Determination of the pressure at which RbPbBr3 (cubic perovskite) attains a prescribed band gap

The following question is considered: at which pressure is a band gap of 1.48 eV obtained for RbPbBr3 (cubic perovskite), within 0.06 eV? It is answered by calculations with HSE06@PBE in GPAW 26.7.0. Prior to these calculations, the structures had been relaxed with PBE. The settings open to calculation are restricted to 0, 2, 4 and 6 GPa.

The starting point is 0 GPa, for which 2.35 eV is found.

A value that is too high was obtained in the first run, which used the end point of the range of settings. The remaining settings all lie on one side of it, and 4 GPa is taken next. It gives 1.66 eV.

The direction of the last step was correct, but its size was too small. At 6 GPa, further along, 1.36 eV is obtained.

The target of 1.48 eV lies between the results for the neighbouring settings 4 GPa and 6 GPa, but neither result falls within the tolerance. The closest is obtained at 6 GPa, with 1.36 eV. A linear interpolation between the two results reaches the target at about 5.2 GPa.

A summary of every run described so far is provided below, with the runs listed in the order in which they were made.

```
pressure (GPa)  band gap (eV)
0                        2.35
4                        1.66
6                        1.36
```